The aim is the biaxial strain in the (100) plane giving SiO2 (rutile) a strain normal to the plane of 0.720 %, within 0.200 %, found by LDA calculations in GPAW. Values exist only at -1.6, -0.8, +0.8 and +1.6 %, with no intermediate settings.

At +0.8 % the result is −0.745 %. It is known that a crystal that is stretched in a plane usually gets thinner across it. As the value obtained so far is too low, −0.8 % is chosen next and yields 0.777 %. As this lies within the tolerance, no further runs are needed. The search took two runs. The exact target of 0.720 % corresponds, by interpolation, to about −0.740 %.